Here we search 11 nitrogen-doped crystals that contain oxygen for one with a substitution energy of 5.307 eV, with a tolerance of 0.090 eV. Each step is a PBE calculation in the unnamed code for a single candidate. The following table collects the change in volume per atom of each candidate from earlier calculations.

\begin{tabular}{lrrr}
\hline
candidate & crystal structure & defect & change in volume (\%) \\
\hline
Ti3O & P-31c & N-doped, cell of 48 atoms & 0.051 \\
ZrHfTi2O8 & Pmm2 & N-doped, cell of 24 atoms & 0.967 \\
NiSbO3 & R3 & N-doped, cell of 40 atoms & -0.517 \\
MgZnCd2S2O2 & Amm2 & N-doped, cell of 32 atoms & -2.879 \\
ZrHfSi2O8 & I-4 & N-doped, cell of 24 atoms & 0.828 \\
Ga2O3 & C2/m & N-doped, cell of 30 atoms & 0.620 \\
Ba2ScTaO6 & P4/mmm & N-doped, cell of 40 atoms & 0.412 \\
Hf2TiSnO8 & P2 & N-doped, cell of 48 atoms & 0.458 \\
LaHf2AgO6 & Pmn2\_1 & N-doped, cell of 40 atoms & 0.417 \\
TiSi2O6 & C2 & N-doped, cell of 36 atoms & 0.880 \\
Mg2TiGeO6 & R3 & N-doped, cell of 40 atoms & 0.806 \\
\hline
\end{tabular}

When we look at earlier results for nitrogen-doped crystals that contain oxygen, a larger change in volume per atom tends to go with a higher substitution energy. That gives us a sensible way to choose.

First up is N-doped Ga2O3, for which we obtain 4.277 eV. The result is below the target. Following the rule of thumb, we move to a larger change in volume per atom and choose N-doped ZrHfTi2O8 (0.967 %), which gives 5.634 eV. A linear estimate from the last two results suggests a change in volume per atom of about 0.883 %. Among the crystals still left, N-doped TiSi2O6 is nearest, at 0.880 %. Its result is 5.339 eV. This crystal matches the target closely enough, and the search is complete.